**Finding the biaxial strain in the (010) plane that gives PtSi (Pnma) a chosen volume per atom**

The aim here is to find the biaxial strain in the (010) plane at which the volume per atom of PtSi (Pnma) reaches 14.61 Å³, to within 0.01 Å³. This was done with calculations using PBEsol in VASP. In practice, runs were possible at the following settings and no others: -2.25, -1.5, -0.75 and 0 %.

Starting at 0 % gives a value of 14.89 Å³.

It is known that stretching a crystal usually gives it more volume. As the result up to this point was too high, this pointed towards −1.5 %, which gave 14.72 Å³.

A straight line through the last two runs reaches the target at about −2.47 %. The nearest available setting is −2.25 %, which gives 14.61 Å³.

The result is within the tolerance of the target, so the search finished after three runs.